### Crystals that contain caesium: selection by band gap

To identify which of 12 crystals that contain caesium had a band gap of 4.10 eV within 0.08 eV, the candidates were calculated individually with SCAN in VASP 6.6.1. Before these calculations, the structures were relaxed with r2SCAN. The table below gives the known mean atomic mass of each candidate.

| candidate | mean atomic mass (u) |
|---|---|
| Cs2MnTe2 (Ibam) | 115.2 |
| CsNb2BiO7 (P4/mmm) | 58.2 |
| Cs4As3Cl3 (Cm) | 86.3 |
| CsCu4As3 (P4/mmm) | 76.5 |
| Cs2AuBiI6 (P4/mmm) | 143.3 |
| CsRbZrCl6 (F-43m) | 58.0 |
| Cs2InAuI6 (P4/mmm) | 133.9 |
| Cs2SeBr6 (Fm-3m) | 91.6 |
| Cs2TiAg2Te4 (P4_2/mcm) | 115.5 |
| CsCuMoS4 (F-43m) | 60.1 |
| CsRbPdBr6 (F-43m) | 89.4 |
| Cs5NaSe3 (P-62m) | 102.7 |

In earlier results for crystals that contain caesium, crystals whose mean atomic mass was higher mostly had a smaller band gap. Candidates were chosen with this in mind.

1. Cs2MnTe2 was calculated first, and its band gap was found to be 1.84 eV.
2. To raise the result, a candidate with a lower mean atomic mass was selected, namely CsCuMoS4 (60.1 u). It gave 1.69 eV.
3. The result for CsCuMoS4 moved away from the target, contrary to the rule of thumb, which showed that the mean atomic mass was not the only factor. As the value fell short of the target, the next candidate was CsRbZrCl6, whose mean atomic mass was lower at 58.0 u. The result was 4.07 eV.

This crystal matched the target of 4.10 eV, and the search ended after three runs.